Screening of crystals of three elements for a chosen shear modulus

Which of 14 crystals of three elements reaches a shear modulus of 91.58 GPa? A deviation of up to 3.00 GPa is accepted. The candidates are calculated one after the other, using PET-OMat-S+D3(BJ) in UPET 0.3.1. The following table gives the volume per atom of the candidates. These values come from earlier calculations.

| candidate | structure | volume per atom (Å³) |
|---|---|---|
| Ga3InP4 | P-4m2 | 21.45 |
| Nb3Al3N8 | Pm | 13.49 |
| Mg3HgSe4 | Pm | 26.74 |
| Sn3Se5S | P3m1 | 25.07 |
| MgPbN2 | R-3m | 12.41 |
| ZrGe5N8 | R-3m | 10.72 |
| CdHg2S3 | Cmc2_1 | 25.72 |
| In2IBr | Amm2 | 33.79 |
| K3Na2Cl5 | Immm | 27.14 |
| Cd2TeS | I-42d | 29.59 |
| Zr3HfSe8 | P-3m1 | 24.35 |
| In3BiS6 | P2_1/m | 22.86 |
| Bi2Se2S | R-3m | 27.29 |
| BiSbTe3 | C2/m | 33.04 |

Earlier results for crystals of three elements show a trend. Those with a larger volume per atom mostly have a lower shear modulus. This guides the choice of candidates.

The first candidate is BiSbTe3. Its shear modulus comes out as 16.52 GPa. The result falls short. The search moves to a smaller volume per atom. The candidate is Ga3InP4, at 21.45 Å³. The result is 42.11 GPa. The last result is too low. A crystal with a smaller volume per atom is next. This is MgPbN2, with a volume per atom of 12.41 Å³. It gives 92.08 GPa. The tolerance is met. This crystal is the result of the search.